## Hunting through crystals of three elements for a target band gap

Among 14 crystals of three elements, I looked for a band gap of 1.59 eV to within 0.10 eV, calculating one candidate at a time with PBE+D3 in CP2K 2026.2. All structures were first relaxed with PBEsol, and the calculations start from those. The table gives the mean atomic mass of each candidate, which I knew beforehand:

| candidate | mean atomic mass (u) |
|---|---|
| Mg4Zn3O7 (C2/m) | 28.95 |
| Ca4As2O (I4/mmm) | 46.59 |
| BSbN2 (R3m) | 40.15 |
| AlCu2Ag (P3m1) | 65.49 |
| GaInO3 (P6_3/mmc) | 46.51 |
| Ag3Au3Sn2 (P-6m2) | 143.99 |
| Na4TeO5 (P-1) | 29.96 |
| Zn3CdO4 (Pm) | 46.57 |
| Al3As2P (Imm2) | 43.63 |
| SiTeO4 (Cmmm) | 36.61 |
| InAlN2 (Pna2_1) | 42.45 |
| Ga3AlN4 (Pm) | 36.52 |
| GeSn2C (Pmn2_1) | 80.52 |
| Mg5Zn2O7 (C2/m) | 26.02 |

Among crystals of three elements, earlier results suggest that a higher mean atomic mass mostly goes with a smaller band gap. That gave me a way to choose. I began with Ga3AlN4 and got 2.41 eV. Since the value is too high, I chose AlCu2Ag, with a mean atomic mass of 65.49 u, which is higher. The result is 0.00 eV. A straight line through the last two results puts the target at a mean atomic mass of about 46.38 u. Of the remaining candidates, GaInO3 comes nearest (46.51 u), and it gives 1.53 eV. That value is what I was looking for, so the search ends with this crystal.